For GeSnSe4 (P2/m), the share of Se replaced by S was sought at which the calculated mean nearest-neighbour distance equals 2.5596 Å within 0.0080 Å. All runs used optB88-vdW in VASP. At 0, 25, 50, 75 and 100 %, and at no other setting, runs could be performed.

Starting at 0 %, the calculation yields 2.6615 Å. Here the opening run sat at a limit of the range and came out too high. The search therefore turns to the remaining side, where 50 % gives 2.5580 Å. This lies within the tolerance, so the search ends here. To obtain 2.5596 Å exactly, interpolation between the runs suggests a setting of about 49.2 %.